For Ge (P6_3/mmc), the question is what pressure gives a Poisson's ratio of 0.2489, within 0.0030. Runs at different settings were calculated in VASP 6.6.1 with PBEsol. Calculations can only be carried out at the following settings: 0, 1.5, 3 and 6 GPa.

Starting at 0 GPa, the calculated value is 0.2146.

Since the first result was too low and it came from the setting at the very end of the range, the search had to move in the only direction left. This led to 3 GPa, which gave 0.2510.

This result is close enough to the target of 0.2489, and the search stops after two runs.